Here we have 13 crystals of two elements, and we want the one whose elastic constant C44 is 43 GPa, within 3 GPa. We'll compute elastic constant C44 candidate by candidate with SevenNet-l3i5 in SevenNet 0.13.0.

Let's start from what we have: the mean nearest-neighbour distance of every candidate, known from earlier calculations.

```json
[
  {"candidate": "SiSn", "structure": "NiAs type", "mean nearest-neighbour distance (Å)": 2.8518},
  {"candidate": "Ni3Au", "structure": "R-3m", "mean nearest-neighbour distance (Å)": 2.5242},
  {"candidate": "Mn3Ga", "structure": "Pm-3n", "mean nearest-neighbour distance (Å)": 2.3394},
  {"candidate": "Cr3Si", "structure": "Fm-3m", "mean nearest-neighbour distance (Å)": 2.4724},
  {"candidate": "Fe7Cu", "structure": "Fm-3m", "mean nearest-neighbour distance (Å)": 2.5654},
  {"candidate": "Ni2Ge3", "structure": "P-3m1", "mean nearest-neighbour distance (Å)": 2.4933},
  {"candidate": "Fe3Sb", "structure": "Cu3Au type", "mean nearest-neighbour distance (Å)": 2.6815},
  {"candidate": "Ge3Sb4", "structure": "P31c", "mean nearest-neighbour distance (Å)": 2.7011},
  {"candidate": "InP", "structure": "zinc blende", "mean nearest-neighbour distance (Å)": 2.5785},
  {"candidate": "YCu", "structure": "CsCl type", "mean nearest-neighbour distance (Å)": 3.0122},
  {"candidate": "SnTe2", "structure": "Fd-3m", "mean nearest-neighbour distance (Å)": 2.9859},
  {"candidate": "AlNi2", "structure": "I4/mmm", "mean nearest-neighbour distance (Å)": 2.4521},
  {"candidate": "PtPb2", "structure": "P31m", "mean nearest-neighbour distance (Å)": 2.8498}
]
```

Looking at earlier results for crystals of two elements, we see that a larger mean nearest-neighbour distance usually comes with a lower elastic constant C44. That tells us where to look.

1. The first candidate is PtPb2, which gives 8 GPa.
2. Too low. Next is Fe3Sb, whose mean nearest-neighbour distance is smaller at 2.6815 Å, and it gives 35 GPa.
3. A straight line through the last two results puts the target at a mean nearest-neighbour distance of about 2.6316 Å. The closest remaining candidate is InP, at 2.5785 Å, and it gives 42 GPa.

That's within the tolerance of the target, so we have found our crystal.